# Setting the in-plane stress of ZnCdSeS (R3m) by adjusting the biaxial strain in the (0001) plane

I ask at which biaxial strain in the (0001) plane the in-plane stress of ZnCdSeS (R3m) reaches -0.7 GPa, within 0.1 GPa, and answer this with Stillinger-Weber calculations in LAMMPS. Calculations were feasible at -1, -0.5, +0.5 and +1 % and at no other setting.

My first run, at -1 %, gives -1.4 GPa.
At this point my result was too low. It is known that more stretching needs more tensile stress, so the next setting I chose was -0.5 %, and it yielded -0.7 GPa.
The result agrees with -0.7 GPa within the tolerance, which concluded the search. In total I made two runs.